Determination of the share of Sc replaced by Y that sets the lattice parameter c of CuScO2 (R-3m)

At which share of Sc replaced by Y does the lattice parameter c of CuScO2 (R-3m) come to 6.089 Å, to within 0.004 Å? Calculations with MACE-MPA-0 in MACE are used to find out. Only the settings 0, 33.3, 66.7 and 100 % can be run.

A first calculation at 0 % yields 6.005 Å. Starting from an end setting gave a result that is too low. The search therefore proceeds in the one direction left open, to 33.3 %, where the result is 6.049 Å.

A linear estimate from the last two points puts the target near 64 %. The run at 66.7 %, the closest available setting, gives 6.081 Å. The last step went in the right direction but not far enough, so the next run is at 100 %. It gives 6.101 Å. No setting satisfies the tolerance. The neighbouring settings 66.7 % and 100 % bracket the target of 6.089 Å, and of these 66.7 % comes closest, with 6.081 Å. Interpolating linearly between them places 6.089 Å at about 80 %.

The table below gives the complete sequence of runs.

| share replaced (%) | c (Å) |
|---|---|
| 0 | 6.005 |
| 33.3 | 6.049 |
| 66.7 | 6.081 |
| 100 | 6.101 |